## Finding the pressure that gives NbCo2 (P6_3/mmc) a chosen mean nearest-neighbour distance

I tried to determine the pressure at which NbCo2 (P6_3/mmc) reaches a mean nearest-neighbour distance of 2.4245 Å, allowing a deviation of 0.0030 Å. All runs were done with PBEsol in GPAW. Only 0, 5, 10 and 20 GPa could be used as settings in my runs.

I began with a run at 0 GPa, which gave 2.4775 Å. The value so far was too high. Since pressure usually brings the atoms closer together, I moved to 5 GPa, which gave 2.4623 Å. From a linear estimate based on the last two runs, the target should be at about 17.4 GPa. I ran the closest available setting, 20 GPa, and got 2.4230 Å. The result is within the tolerance, which ended the search after three runs.